Target: a defect formation energy of 4.41 eV, within 0.20 eV, among 13 carbon interstitials. Candidates are computed in turn with PBEsol in VASP. From earlier calculations, the candidates have the following maximum shifts of a host atom:

```
candidate  crystal structure                            defect  max. shift of a host atom (Å)
ZrHfTiN3                P3m1  C interstitial, cell of 25 atoms                            1.3
AlCuIr                  Pmmm  C interstitial, cell of 25 atoms                            1.1
TiCrC2                  R-3m  C interstitial, cell of 29 atoms                            0.5
LaAlGe                 P-6m2  C interstitial, cell of 25 atoms                            0.2
Si5SnC6                 P3m1  C interstitial, cell of 49 atoms                            0.5
TaNbCN                   R3m  C interstitial, cell of 29 atoms                            1.1
Hf3CN2                P2_1/m  C interstitial, cell of 25 atoms                            1.3
TaNbN                   P3m1  C interstitial, cell of 28 atoms                            0.2
NbS                NiAs type  C interstitial, cell of 37 atoms                            0.7
InN                rock salt  C interstitial, cell of 33 atoms                            0.6
PtSi                    Pnma  C interstitial, cell of 33 atoms                            0.4
Pd                  P6_3/mmc  C interstitial, cell of 37 atoms                            0.1
La2TiMoN4              P-6m2  C interstitial, cell of 33 atoms                            0.5
```

For carbon interstitials, earlier results suggest that the defect formation energy is mostly higher where the maximum shift of a host atom is larger, so the choice follows the maximum shift of a host atom.

The C interstitial in LaAlGe comes first. Its defect formation energy is 1.36 eV.

To go up, the next choice is the C interstitial in TaNbCN, whose maximum shift of a host atom of 1.1 Å is larger. It gives 4.39 eV.

With this result the search has found its crystal, after two runs.